Which of 11 crystals that contain aluminium has an effective electron mass of 0.12 mₑ, within 0.01 mₑ? The effective electron mass was calculated with r2SCAN in GPAW, one candidate at a time. Be aware that the structures were not relaxed with the same method. The relaxation was done earlier with PBEsol.

Below, each candidate is listed with its band gap as found in earlier calculations.

```
candidate     structure  band gap (eV)
AlIn2N3              R3            1.0
AlGaIn2S6         P-6m2            0.8
AlGa2Sb3           P3m1            0.7
Al2AsP              R3m            1.7
ScAlInN3           P3m1            2.1
Al2GaInSe6           R3            0.8
AlGa2InAs2P2         Pm            0.9
AlInS3         P6_3/mmc            1.8
LuAl2GaO6            R3            4.7
AlGa7Sb3As5          Pm            0.6
Al2GaBN4             Pm            4.3
```

Within crystals that contain aluminium, the band gap and the effective electron mass have mostly risen together in earlier results: a larger band gap, a larger effective electron mass. That helps decide where to look.

1. The search begins with AlGa7Sb3As5, which gives 0.06 mₑ.
2. Below the target, so the search turns to a larger band gap. For AlIn2N3, with a band gap of 1.0 eV, the result is 0.14 mₑ.
3. The last two results, joined by a straight line, suggest a band gap of about 0.9 eV. The nearest candidate still available is AlGa2InAs2P2 at 0.9 eV. It gives 0.12 mₑ.

That matches the target of 0.12 mₑ, and the search ends with this crystal.